The task is to find the biaxial strain in the (0001) plane at which GeSnTeS (R3m) has a mean nearest-neighbour distance of 2.753 Å, to within 0.002 Å. The mean nearest-neighbour distance is calculated with PBEsol in VASP. Runs are possible at -3.6, -2.4, -1.2 and 0 % and at no other setting.

At 0 %, the first calculation gives 2.787 Å.

The value so far is too high. Since stretching a crystal usually moves its atoms apart, the next setting to try is −2.4 %, which gives 2.758 Å.

We are moving the right way but have not arrived yet, so we continue to −3.6 %. The result is 2.746 Å.

Between the neighbouring settings −3.6 % and −2.4 % the result passes the target of 2.753 Å, but neither of them lands within the tolerance. Of the two, −2.4 % comes closest, giving 2.758 Å. Drawing a straight line between the two results, the target would be reached at about −2.9 %.